## Sheets that contain selenium and their minimum direct gaps: finding a match

We're looking among 15 sheets that contain selenium for one with a minimum direct gap of 2.513 eV, give or take 0.060 eV. Each candidate is calculated with PBE+D3(BJ) in Quantum ESPRESSO 7.5, one after the other. Earlier calculations give us the mean nearest-neighbour distance for each candidate. They are collected here:

```
candidate                           form  mean nearest-neighbour distance (Å)
In2SeS         parallel, S over a hollow                                 2.60
Sb2TeSe2                        3 layers                                 2.88
Bi2TeSeS                    single layer                                 2.94
Al2SeS               parallel, Se over S                                 2.38
Bi2Se3                      single layer                                 2.90
Bi2Te2Se            parallel, Te over Bi                                 3.05
GaInSeS    turned 180°, Se over a hollow                                 2.51
Bi2TeSe2         turned 180°, Se over Bi                                 2.94
InSbSe3                     single layer                                 2.77
In4Se3S                     single layer                                 2.61
Sb2TeSeS                        3 layers                                 2.83
Al2TeSe                         4 layers                                 2.55
BiSbSe3                         2 layers                                 2.86
GaInSe2    turned 180°, Se over a hollow                                 2.57
SnSe2                           5 layers                                 2.73
```

Earlier results for sheets that contain selenium show that those with a larger mean nearest-neighbour distance mostly have a smaller minimum direct gap. That gives us a way to choose the next candidate.

Let's begin with In2SeS. Its minimum direct gap is 1.221 eV.

The value is below the target, so we move to Al2SeS, with its smaller mean nearest-neighbour distance of 2.38 Å. It gives 2.502 eV.

Since the result is within the tolerance of the target value, this is the crystal we wanted.